Which strain along [0001] under uniaxial stress gives TaNbC (P3m1) the wanted uniaxial stress

This search looks for the strain along [0001] under uniaxial stress that gives TaNbC (P3m1) a uniaxial stress of −11.92 GPa, within 1.00 GPa. Each run is a calculation with PBE in VASP. Runs were possible at a fixed set of values, namely -3, -1.5, +1.5 and +3 %.

At +1.5 %, the first calculation yields 5.82 GPa. The result is too high. Basic physics says that more stretching needs more tensile stress. This makes −3 % the sensible next setting. It returns −12.62 GPa. That does it. The run at −3 % gives −12.62 GPa, and the target is reached after two runs.